Which of 10 crystals that contain sulfur has a density of 4.90 g/cm³, within 0.08 g/cm³? To answer this, we run MACE-MPA-0+D3(BJ) calculations in MACE 0.3.16, one candidate at a time. We already know the mean atomic mass of all candidates, as the following table shows.

| candidate | structure | mean atomic mass (u) |
|---|---|---|
| SnS2 | P4_2/nmc | 60.9 |
| W2SeS3 | Pm | 90.5 |
| ZrHfSe2S2 | Cm | 82.0 |
| Zn3SO2 | Cmc2_1 | 43.4 |
| Ba5In4Te4S7 | Imm2 | 94.0 |
| CuSiAsS | R3m | 49.7 |
| AlGa9In2Se3S9 | P31m | 58.7 |
| GaIn3Te2SeS | Cm | 97.6 |
| CuSO3 | P2_1/m | 28.7 |
| Sn2SeS3 | P-1 | 68.8 |

Among crystals that contain sulfur, a higher mean atomic mass mostly goes with a higher density, according to earlier results. This guides which candidate I pick next. We begin the search with AlGa9In2Se3S9. Its density comes out as 4.12 g/cm³. Because the result is too low, we move to a higher mean atomic mass and choose ZrHfSe2S2 (82.0 u). Its result is 5.91 g/cm³. A linear estimate from the last two results points to a mean atomic mass of about 68.9 u. Sn2SeS3 comes closest among those left, with 68.8 u, and gives 4.96 g/cm³. The result falls within the tolerance, so this is the crystal the search is after.